The aim was to find the pressure at which the lattice parameter a of Hf3Si3N8 (C2) reached 9.0616 Å, within 0.0200 Å. This was determined by calculations with MACE-MPA-0+D3(BJ) in MACE. The available settings were limited to 0, 5, 10 and 20 GPa, and no runs were made at other values.

The first run, at 0 GPa, gave 9.2591 Å. 5 GPa was tried next and gave 9.1486 Å. It had been chosen because the value was too high and because pressure usually shortens the lattice parameters. A straight line through the last two runs reached the target at about 8.9 GPa. The nearest available setting, 10 GPa, gave 9.0491 Å. The result lay within the tolerance around the target of 9.0616 Å, so no further run was made.